# Matching a given longitudinal speed of sound among crystals that contain phosphorus

Calculations with SevenNet-0 in SevenNet 0.13.0 are used to identify, among 9 crystals that contain phosphorus, a crystal with a longitudinal speed of sound of 5.511 km/s, within 0.060 km/s. Candidates are taken one at a time. The table below lists each candidate together with its mean atomic mass, which is already known.

| candidate | mean atomic mass (u) |
|---|---|
| In5As2P3 (I-4m2) | 81.7 |
| Al4AsP3 (Pm-3m) | 34.5 |
| Ga5SbP2N2 (R3m) | 56.0 |
| MgGeAsP (I2_12_12_1) | 50.7 |
| Li2MgPbP2O8 (P-3) | 31.1 |
| AlGaIn3P5 (R3m) | 59.6 |
| YPbPS (P4/mmm) | 89.8 |
| AlGaSbP (Pm) | 62.4 |
| Al2Ga3InP6 (P3m1) | 47.0 |

Among crystals that contain phosphorus, earlier calculations indicate that those with a higher mean atomic mass generally have a lower longitudinal speed of sound, and the selection was made on this basis.

The first candidate is Al4AsP3, with a calculated longitudinal speed of sound of 7.489 km/s.

The value exceeds the target. The next candidate therefore has a higher mean atomic mass: AlGaSbP, at 62.4 u, which gives 4.619 km/s.

By a straight line through the last two points, the target corresponds to a mean atomic mass of about 53.7 u. Ga5SbP2N2, with 56.0 u, is the closest of the remaining crystals and gives 4.058 km/s.

Ga5SbP2N2 does not follow the rule of thumb, as its result lies further from the target. Factors other than the mean atomic mass thus contribute. The search proceeds. Since the result is too low, Al2Ga3InP6 is chosen next for its lower mean atomic mass of 47.0 u. Its calculated value is 5.542 km/s.

Its value lies within the tolerance, and it is thus the crystal sought.